### Adjustment of pressure to set the lattice parameter a of MnPtSn (half-Heusler)

Question: at which pressure does the lattice parameter a of MnPtSn (half-Heusler) reach 6.2147 Å, within 0.0090 Å? The answer is obtained from PBE calculations in VASP. Calculations are available only at 0, 3, 6 and 12 GPa.

Run 1: 3 GPa, result 6.1551 Å.

It is known that pressure usually shortens the lattice parameters. As the value so far is too low, the search continued with 0 GPa. The result was 6.2093 Å. This is within the tolerance of the target, and the search ends.